Using CP2K with PBE+D3(BJ), we search for the pressure that brings the lattice parameter a of AlGa2Sb3 (Imm2) to 4.27 Å within 0.01 Å. Calculations are available only at 0, 1.5, 3, 4.5 and 6 GPa.

Starting from 0 GPa, the calculation gives 4.37 Å. The value obtained so far is too high. It is known that pressure usually shortens the lattice parameters, so the search moves to 3 GPa and obtains 4.30 Å.

Drawing a straight line through the last two results points to about 4.3 GPa. The run at 4.5 GPa, closest to this, gives 4.27 Å. No further adjustment is required, as this result meets the tolerance.

All runs described above are listed below in the order performed.

```
pressure (GPa)	a (Å)
0	4.37
3	4.30
4.5	4.27
```